Calculations with rev-vdW-DF2 in CP2K are used to determine the biaxial strain in the (001) plane at which the mean nearest-neighbour distance of ZrC (rock salt) equals 2.344 Å, within a tolerance of 0.001 Å. Runs are available at 0, +0.75, +1.5 and +2.25 % and at no other settings.

We begin at +2.25 % and obtain 2.322 Å.
An extreme setting was tried first. Its result falls short of the target, which leaves settings on one side only. Next: +0.75 %, with 2.337 Å.
The last two runs suggest, by a linear estimate, a setting of about +0.05 %. The closest one available is 0 %, and it yields 2.345 Å.
The result falls within the tolerance, and the search stops after three runs.